Task: find the thickness of a hydrogen-capped film with (110) faces that gave Si (diamond) an electron affinity of 3.715 eV, to within 0.020 eV. The calculations were done with r2SCAN in VASP. The structures used here had first been relaxed with a different method, PBE. Calculations were limited to the settings 5.8, 9.7, 13.6 and 17.4 Å.

At 5.8 Å, the first calculation gave 3.301 eV. With the first run at the end of the available range and its result too low, every remaining candidate lay on one side. We took 9.7 Å next and obtained 3.575 eV.

The direction was right, though the step was too small. A run at 13.6 Å, further along, gave 3.672 eV. That step moved in the right direction but fell short, so we went on to 17.4 Å and obtained 3.720 eV. With 3.720 eV at 17.4 Å, the target of 3.715 eV was met after four runs.